Tuning the lattice parameter a of SnTe (rock salt) by share of Sn replaced by Sr

We looked for the share of Sn replaced by Sr at which the lattice parameter a of SnTe (rock salt) comes to 6.43 Å, allowing a tolerance of 0.01 Å. Each run used LDA in Quantum ESPRESSO. Calculations are available only at the following settings: 0, 25, 50, 75 and 100 %.

The search begins at 25 %, which gives 6.32 Å. Too low so far, and one point is not enough to choose a direction. The second run, at 0 %, gives 6.22 Å. A straight-line estimate through the last two runs lands at about 52 %. Since 50 % is the nearest available setting, that was run next, giving 6.40 Å.

That moved toward the target without reaching it. Going further, to 100 %, gives 6.53 Å. Because the target lies between what 50 % and 100 % gave, we chose 75 %, which sits between the two, and got 6.47 Å. The search ends without a match. Settings 50 % and 75 % sit next to each other and bracket the target of 6.43 Å, yet both miss it by more than the tolerance. Of the two, 50 % comes closest at 6.40 Å, and linear interpolation puts the target at roughly 61 %.